Among 10 crystals of space group I-42m that contain selenium, one with a minimum direct gap of 0.9 eV, within 0.1 eV, is sought. Calculations use PBE in GPAW 26.7.0, one candidate per run. Known mean nearest-neighbour distances of the candidates, from earlier calculations, are as follows.

| candidate | mean nearest-neighbour distance (Å) |
|---|---|
| Rb3TaSe4 | 2.80 |
| Zn2AlCuSe4 | 2.45 |
| Zn2GaCuSe4 | 2.45 |
| Zr2HfTiSe8 | 2.58 |
| ScZn2CuSe4 | 2.48 |
| GaHgSe2 | 2.63 |
| Rb3NbSe4 | 2.80 |
| Zn2InCuSe4 | 2.48 |
| BaLi2SnSe4 | 2.68 |
| Ca2GaCuSe4 | 2.57 |

For crystals of space group I-42m that contain selenium, earlier results show that those with a larger mean nearest-neighbour distance mostly have a larger minimum direct gap. The next candidate is chosen on this basis.

First run: ScZn2CuSe4, giving 1.4 eV.

The result is above the target, so the next candidate has a smaller mean nearest-neighbour distance: Zn2AlCuSe4, at 2.45 Å. It gives 0.8 eV.

This is the crystal sought, and the search ends.